Biaxial strain in the (001) plane and the density of SnCl4 (P2/c): locating a target value

Exercise: at which biaxial strain in the (001) plane does the density of SnCl4 (P2/c) reach 3.063 g/cm³, within 0.006 g/cm³? We answer this with calculations using PBE+D3(BJ) in VASP. Calculations are available only at 0, +0.8, +1.6 and +2.4 %.

The first setting is 0 %. The value there is 3.179 g/cm³. The value so far is too high. We know that stretching a crystal usually lowers its density. So the next setting is +1.6 %, on the side this points to. It gives 3.104 g/cm³. By a linear estimate, the target is reached at about +2.47 %. We take +2.4 %, the nearest setting. The run gives 3.067 g/cm³. The target of 3.063 g/cm³ is reached within the tolerance. The search ends after three runs.